**Search over biaxial strain in the (11-20) plane for the volume per atom of Ta4CN (P312)**

Target: a volume per atom of 13.67 Å³ for Ta4CN (P312), within 0.02 Å³. Setting varied: biaxial strain in the (11-20) plane. Method: PET-MAD-S 1.6 in UPET 0.3.1. Values are available at -1.6, -0.8, 0, +0.8 and +1.6 %. Other settings have no entries.

Run 1 is at 0 %. The result is 13.55 Å³.

Because stretching a crystal usually gives it more volume, a value that is too low calls for a move to +0.8 %. The run with +0.8 % gives 13.67 Å³.

The target is met within the tolerance. The search ends after two runs.